**Na3AlP2 (Ibam) and share of P replaced by Te: a step-by-step search for a wanted distance to the site's neighbours**

Here we search for the share of P replaced by Te that brings the distance to the site's neighbours of Na3AlP2 (Ibam) to 2.8179 Å, to within 0.0020 Å. Each trial is a calculation with PET-OMat-S+D3(BJ) in UPET 0.3.1. Only 0, 6.25, 12.5 and 25 % are available as settings for the runs, and any answer must be chosen from among them.

The first run is made at 0 % and gives a value of 2.4097 Å. Since the first run sat at the edge of the available settings and its value was too low, all remaining candidates lie on one side. Of these, 6.25 % comes next, and it gives 2.8109 Å. We moved the right way, but the target has not been reached yet. The next run, further on at 25 %, gives 2.8226 Å. Using a straight line through the last two points, we estimate that the target lies at about 17.5 %. The run at 12.5 %, the nearest available setting, yields 2.8167 Å. The result lies within the tolerance, which means the search is finished. Reaching 2.8179 Å took four runs.